The task was to find which of 12 crystals that contain copper had a mean nearest-neighbour distance of 2.5872 Å, within 0.0090 Å. The mean nearest-neighbour distance was calculated with SevenNet-0 in SevenNet for one candidate at a time.

Before the search began, the mean atomic mass of each candidate was known. It is given below.

```
candidate,structure,mean atomic mass (u)
Fe2Co3Cu3,P4mm,59.9
CuPt,R-3m,129.3
Nb4Co7Cu,P2/m,70.6
Al5CoNi2CuIr,Pm,56.7
In4CuAg,I422,105.1
CuAuSn2,Pmma,124.5
FeCu2SiTe4,Fmm2,90.2
NiCu3PtIr,P3m1,106.1
Nb2Al5Cu2Rh5,P4mm,68.7
NiCu2Ag,P4/mmm,73.4
Ni2CuSn,Ama2,74.9
NiCu2Sn,Pmmn,76.1
```

Earlier results for crystals that contain copper showed that those with a higher mean atomic mass mostly had a larger mean nearest-neighbour distance, and this was used to guide the choice of candidates. First, Al5CoNi2CuIr was calculated, giving a mean nearest-neighbour distance of 2.4946 Å. The value was too low. The next candidate therefore had a higher mean atomic mass: NiCu2Sn, with 76.1 u, which gave 2.6048 Å. The last two results, joined by a straight line, pointed to a mean atomic mass of about 73.0 u. The next candidate was therefore NiCu2Ag, with 73.4 u, and it gave 2.6394 Å. With NiCu2Ag, the value moved away from the target instead of toward it. This showed that the mean atomic mass alone did not decide the result, and the search was continued. Because the result was too high, the search turned to a lower mean atomic mass. Nb2Al5Cu2Rh5, with a mean atomic mass of 68.7 u, gave 2.5868 Å. Since this was close enough to 2.5872 Å, this crystal was the one looked for and the search ended after four runs.